**Searching films with (010) faces for a chosen electron affinity**

The question was which of 9 films with (010) faces had an electron affinity of 3.354 eV, within 0.100 eV. We calculated the electron affinity one candidate at a time, with PBE0@PBE in GPAW. All the crystal structures had been relaxed beforehand with PBEsol, and those were the structures the calculations used. From earlier calculations we already had the band gap of each candidate, listed below.

```
candidate,crystal structure,film,band gap (eV)
YTaO4(010),P2/c,16.3 Å,6.75
AlGa2N3(010),Immm,6.2 Å,2.33
Al2GaBSb2As2(010),Cm,10.0 Å,1.91
Al6SbAsP4(010),Cm,17.9 Å,1.85
Na2CdSnSe4(010),C2/m,6.0 Å,2.29
Rb2S(010),Pnma,7.6 Å,2.94
CsI3(010),Pnma,10.2 Å,3.36
Zn4SeS3(010),Cm,3.8 Å,4.91
HfO2(010),P2_1/c,10.3 Å,4.01
```

Earlier results for films with (010) faces showed that those with a larger band gap mostly had a smaller electron affinity. We used that to guide the choice.

We picked Al2GaBSb2As2(010) to start with, and it came out at 3.822 eV. With the result above the target, we chose AlGa2N3(010), which had a larger band gap at 2.33 eV, and got 3.290 eV. This was the crystal we wanted, so we stopped there.